### Matching a target ionisation energy within films that contain selenium

Among 15 films that contain selenium, we look for an ionisation energy of 5.634 eV within 0.060 eV, running PBE calculations in GPAW 26.7.0 for one candidate at a time. For each candidate, the mean nearest-neighbour distance is already known from earlier calculations:

```
candidate	crystal structure	film	mean nearest-neighbour distance (Å)
GeSe2(110)	I-42d	15.0 Å	2.3539
ZrHfSeO3(010)	–	10 Å, Se at the surface	2.2157
GeSn2Te2Se(11-20)	P3m1	4.3 Å	2.7873
InAgSe2(110)	I-42d	8.8 Å	2.5879
Cd2TeSe(11-20)	P3m1	11.3 Å	2.6866
Y2Se2S(11-20)	P-6m2	6.6 Å	2.6793
Sn2Sb2Se5(010)	Cm	11.8 Å	2.6682
ZnIn2Se4(101)	I-42m	10.5 Å	2.5029
GeSnSe2(11-20)	R3m	4.1 Å	2.6553
HfSiSe(100)	P4/nmm	7.1 Å	2.6055
MgCdSe2(11-20)	P3m1	8.6 Å	2.5684
Ge2TeSe(10-10)	–	7 Å, Se at the surface	2.7678
ZnHgSeS(11-20)	R3m	6.2 Å	2.3896
GaTlTeSe(100)	P4/mbm	4.2 Å	2.7228
CuSbSe2(010)	Pnma	6.1 Å	2.4354
```

The choice follows a trend from earlier results for films that contain selenium: where the mean nearest-neighbour distance is larger, the ionisation energy is mostly lower.

The search begins with GeSn2Te2Se(11-20). Its ionisation energy is 4.755 eV. To bring the value up, we take MgCdSe2(11-20), a crystal with a smaller mean nearest-neighbour distance of 2.5684 Å. The result is 6.068 eV. A linear estimate from the last two results suggests a mean nearest-neighbour distance of roughly 2.6408 Å. The closest remaining candidate is GeSnSe2(11-20), with 2.6553 Å, whose calculation yielded 4.840 eV. By linear estimate from the last two results, the target lies near a mean nearest-neighbour distance of 2.5991 Å. The closest remaining candidate, HfSiSe(100) at 2.6055 Å, gives 4.899 eV. The result is too low, so we move to a crystal with a smaller mean nearest-neighbour distance: InAgSe2(110), with 2.5879 Å. It gives 5.606 eV. With this result the crystal matches 5.634 eV, and the search stops after five runs.